The problem is to find the strain along [010] under uniaxial stress at which the volume per atom of TiO2 (Pbca) reaches 11.075 Å³, within 0.008 Å³. Calculations with PBE in VASP are used to answer it. Runs may be carried out at -3, -1.5, 0, +1.5 and +3 %, and at no other settings.

The first run, at 0 %, gives 11.005 Å³. As the value found so far is too low and stretching a crystal usually gives it more volume, the search continues with +1.5 %. The result at this setting is 11.053 Å³.

The last step went in the right direction but not far enough, so we go further, to +3 %. This gives 11.095 Å³. The search ends without a suitable setting. The results for +1.5 % and +3 %, which are adjacent settings, lie on either side of 11.075 Å³, yet neither is within the tolerance. Of the two, +3 % comes closest, giving 11.095 Å³. Interpolating linearly between them, one would reach the target at about +2.3 %.

All of the runs described so far are summarised below in the order of their execution.

```
strain (%)  volume per atom (Å³)
0                         11.005
1.5                       11.053
3                         11.095
```